# The biaxial strain in the (001) plane at which BaSrTiSnO6 (F-43m) reaches a given mean nearest-neighbour distance

The question here is what biaxial strain in the (001) plane brings the mean nearest-neighbour distance of BaSrTiSnO6 (F-43m) to 2.12 Å, within 0.01 Å. Runs with rigid-ion Morse in LAMMPS are used to find it. Calculations exist at -4.5, -3, -1.5 and 0 %. Settings in between were not run.

The search starts at -4.5 %, where the result is 2.10 Å.
The current value is too low, and stretching a crystal usually moves its atoms apart. The search therefore moves to -1.5 %, which gives 2.14 Å.
Drawing a straight line through the last two results puts the target near -3.0 %. The closest setting that can be used is -3 %, and it gives 2.12 Å.
The result is within the tolerance, so the search stops here.